## Selection from crystals of space group P-6m2 by mean nearest-neighbour distance

Among 11 crystals of space group P-6m2, a crystal with a mean nearest-neighbour distance of 2.440 Å within 0.020 Å is sought. The candidates are calculated one after another with rev-vdW-DF2 in CP2K. Each candidate's mean atomic mass, already known, is given in the table below.

| candidate | mean atomic mass (u) |
|---|---|
| HfTaSe4 | 112.6 |
| HgSnS2 | 95.9 |
| NbWSe2S2 | 83.1 |
| CaInH2N | 34.2 |
| WAsBr | 112.9 |
| ZrWC2 | 74.8 |
| BaLiBi | 117.8 |
| TaSnS4 | 71.3 |
| NbSeS | 68.0 |
| TaNb2N3 | 68.1 |
| Mo3SnS8 | 55.3 |

In earlier results for crystals of space group P-6m2, crystals with a higher mean atomic mass were mostly found to have a larger mean nearest-neighbour distance, and this was taken into account in choosing the next candidate. The first crystal examined is NbSeS, and its mean nearest-neighbour distance is 2.545 Å. This result is too high, so a crystal with a lower mean atomic mass is taken next: Mo3SnS8, with a mean atomic mass of 55.3 u. It gives 2.468 Å. The value is too high, and CaInH2N, having a lower mean atomic mass of 34.2 u, is therefore examined. It gives 2.197 Å. After three runs, the search was concluded without a match. A mean atomic mass between 34.2 u and 55.3 u is indicated for the sought crystal by the guiding rule and the data collected, but no untried candidate lies within that range. The nearest result was that of Mo3SnS8, 2.468 Å.